### Tuning the volume per atom of NbSe2 (P6_3/mmc) by biaxial strain in the (0001) plane

To find the biaxial strain in the (0001) plane that brings the volume per atom of NbSe2 (P6_3/mmc) to 21.561 Å³ (within 0.030 Å³), a series of r2SCAN+D3(BJ) calculations was run in VASP. Only the following settings can be checked: -1, -0.5, 0, +0.5 and +1 %.

Starting at +0.5 % yields 21.845 Å³.

The value so far is too high. Since stretching a crystal usually gives it more volume, the next run moves to -0.5 %, which gives 21.542 Å³.

Result within tolerance: -0.5 %, giving 21.542 Å³. Runs made: two runs.